Exercise: setting the density of Hf2Ti2NbN5 (Cm) by changing the strain along [001] under uniaxial stress

The goal is to find the strain along [001] under uniaxial stress that brings the density of Hf2Ti2NbN5 (Cm) to 9.74 g/cm³, with a tolerance of 0.01 g/cm³. Each run is a PBEsol calculation in VASP. You can only run the calculation at the following settings: -1, 0, +1 and +2 %.

The first run, at +2 %, gives 9.68 g/cm³. We move to 0 %, since the value so far is too low and stretching a crystal usually lowers its density. This run gives 9.80 g/cm³. Drawing a straight line through the last two results, we expect the target at about +1.0 %. We run at the closest available setting, +1 %, and get 9.74 g/cm³. This lies within the tolerance of the target, so no further runs are needed.

For reference, the following table collects every run from this section in the order they were done.

```
strain (%)	density (g/cm³)
2	9.68
0	9.80
1	9.74
```